Target: a mean nearest-neighbour distance of 2.1705 Å, within 0.0008 Å, for Ba2LaRuO6 (P-1). Setting varied: biaxial strain in the (100) plane. Method: r2SCAN in the unnamed code. No setting other than -0.5, 0, +0.5 and +1 % can be run.

Starting at 0 %, the value is 2.1590 Å.

The value so far is too low. Since stretching a crystal usually moves its atoms apart, the next run uses +0.5 %, which gives 2.1644 Å.

By a linear estimate the target lies at about +1.06 %. The run at +1 %, the nearest setting, gives 2.1700 Å.

This is within the tolerance, so the search ends.